For Si (diamond), the aim is a minimum direct gap of 1.69 eV within 0.02 eV, reached by varying the thickness of a hydrogen-capped film with (111) faces. The runs use PBEsol in Quantum ESPRESSO 7.5. All structures had been relaxed with PBE prior to the calculations reported here. Runs can be carried out at 6.3, 9.5, 12.6 and 15.8 Å, and at no other setting.

The first run, at 6.3 Å, gives 1.87 eV.

The value from the first run, made at the end of the available range, is too high. The search accordingly moves to the settings that remain on one side, beginning with 9.5 Å, which gives 1.68 eV. This satisfies the tolerance, which concludes the search.